# Selection of a crystal with a required minimum direct gap from crystals that contain bismuth

The question addressed here is which of 12 crystals that contain bismuth reaches a minimum direct gap of 3.108 eV, with a tolerance of 0.050 eV. It is answered by calculating the minimum direct gap with PBE0@PBE in GPAW, candidate by candidate. The structural parameters on which these values rest were obtained in an earlier relaxation with PBE. Each candidate is listed below with its previously known mean atomic mass.

```
candidate  structure  mean atomic mass (u)
KBiS2           R-3m                    78
NaLi6BiO6       R-3m                    26
KLi6BiO6        R-3m                    28
KBiO2           R-3m                    70
Bi2AsPO8          C2                    54
CsLi6BiO6       R-3m                    34
BaCaYBiO6      F-43m                    57
RbLi6BiO6       R-3m                    31
NaBiSeS       Pmn2_1                    86
Li2NbBiO6         R3                    41
NaBiO2          R-3m                    66
CaBi2O4          R3m                    75
```

In earlier results for crystals that contain bismuth, those with a higher mean atomic mass have, for the most part, a smaller minimum direct gap. The selection of candidates takes this into account. For the first candidate, BaCaYBiO6, the calculation yields 4.376 eV. Too high, so NaBiSeS is tried next, with a higher mean atomic mass of 86 u. Its result is 2.407 eV. The straight line defined by the last two results meets the target at a mean atomic mass of approximately 76 u. The next calculation is therefore for CaBi2O4, whose mean atomic mass of 75 u is the closest available, and it gives 3.651 eV. Linear estimation from the two latest results points to a mean atomic mass near 80 u. The remaining candidate closest to this is KBiS2 (78 u), for which the result is 3.081 eV. This lies within the tolerance around the target of 3.108 eV, so this crystal is the one sought. The search required four runs.